For ZrHfTi2O8 (C2/m), we look for the biaxial strain in the (100) plane at which the volume per atom equals 11.48 Å³ within a tolerance of 0.01 Å³. The answer is found by running PBEsol calculations in VASP 6.6.1 at several settings. Because runs are possible only at -1, -0.5, 0, +0.5 and +1 %, any setting outside this list lies beyond what the data set can address.

The search begins at 0 %, where the result is 11.44 Å³. The result up to here was too low. Given that stretching a crystal usually gives it more volume, the appropriate next setting was +1 %, and it gave 11.52 Å³. From a straight line through the previous two points, the target should lie at about +0.50 %. The run at +0.5 %, the closest setting available, returns 11.48 Å³. As this lies within the tolerance of the target, the search ended at this point.

All of the runs discussed so far are collected in the following table, in the order in which they were made.

```
strain (%)	volume per atom (Å³)
0	11.44
1	11.52
0.5	11.48
```